Target: a maximum atomic spin moment of 1.82 μB, within 0.20 μB. The candidates are 11 crystals that contain phosphorus. Their maximum atomic spin moment is calculated one by one with PBE+U in VASP.

The table below shows the volume per atom for each candidate. These values come from earlier calculations.

```json
[
  {"candidate": "CsFe2P6O18", "structure": "Cm", "volume per atom (Å³)": 15.76},
  {"candidate": "GdCu2P2", "structure": "P4/nmm", "volume per atom (Å³)": 16.10},
  {"candidate": "RbNiP3O9", "structure": "P-6c2", "volume per atom (Å³)": 14.08},
  {"candidate": "Li2MnP2O7", "structure": "C2/c", "volume per atom (Å³)": 13.28},
  {"candidate": "Ca2CrPO6", "structure": "Cmc2_1", "volume per atom (Å³)": 13.70},
  {"candidate": "SrMn2P2O8", "structure": "P-3", "volume per atom (Å³)": 15.48},
  {"candidate": "Eu2NiP3", "structure": "Pnma", "volume per atom (Å³)": 21.35},
  {"candidate": "Ni3P2O8", "structure": "P2_1/c", "volume per atom (Å³)": 11.01},
  {"candidate": "Mn2CoPO7", "structure": "Cm", "volume per atom (Å³)": 11.66},
  {"candidate": "Eu3Ga2P4", "structure": "C2/c", "volume per atom (Å³)": 24.62},
  {"candidate": "NaCrPO4", "structure": "R-3", "volume per atom (Å³)": 13.55}
]
```

The candidates are crystals that contain phosphorus. For such crystals that contain phosphorus, earlier results link a larger volume per atom with a larger maximum atomic spin moment in most cases. The choice relies on this link.

The first candidate is GdCu2P2. Its maximum atomic spin moment comes out at 6.90 μB.

Too high. The next pick is Ni3P2O8, whose volume per atom is smaller, at 11.01 Å³. The result is 1.81 μB.

This crystal is the one sought. The search ends.